This search covers 11 crystals that contain boron, and the aim is a volume per atom of 12.1 Å³ within 0.1 Å³. Candidates are calculated one by one with PBE in VASP 6.6.1.

Already known for all candidates, the mean atomic mass is listed below.

\begin{tabular}{lrr}
\hline
candidate & structure & mean atomic mass (u) \\
\hline
InBSbAs & Pm & 80.58 \\
LuB2 & P6/mmm & 65.53 \\
Ni6Pb2B & P-62m & 86.37 \\
ZrCo3B2 & R-3m & 48.27 \\
ZrCo3B4 & P6\_3/m & 38.91 \\
Pr3Fe8B6 & Fmmm & 54.96 \\
ScMn2Co5B2 & P4/mbm & 47.11 \\
NdFe3B4 & Pm & 44.38 \\
Mo3B2 & P4/mbm & 61.89 \\
Pr2Co7BP2 & P6/mmm & 63.93 \\
YInBN3 & I4mm & 42.76 \\
\hline
\end{tabular}

In earlier results for crystals that contain boron, the volume per atom is mostly larger where the mean atomic mass is higher. This is used to choose the next candidate. A first calculation, for ZrCo3B2, yields a volume per atom of 10.2 Å³. The value lies below the target, so the search turns to a higher mean atomic mass and takes Pr3Fe8B6, at 54.96 u. This gives 12.1 Å³. That value lies close enough to 12.1 Å³, and this crystal ends the search after two runs.